### Biaxial strain in the (001) plane required for a chosen minimum direct gap in SrCaSi (Pnma)

We looked for the biaxial strain in the (001) plane that brings the minimum direct gap of SrCaSi (Pnma) to 0.41 eV (tolerance 0.01 eV), calculating with vdW-DF2 in SIESTA 5.4.2. The geometries used here come from an earlier relaxation with r2SCAN. Calculations can only be run at the following settings: -1, 0, +1 and +2 %.

Starting at +2 %, we obtain 0.56 eV. Starting from an extreme setting gave a value above the target. That leaves only the settings on one side, and +1 % comes next, at 0.50 eV. The result moved towards the target without reaching it. Going further, to −1 %, gives 0.40 eV. That meets the tolerance, and the search finishes after three runs. For exactly 0.41 eV, interpolation between the runs suggests about −0.80 %.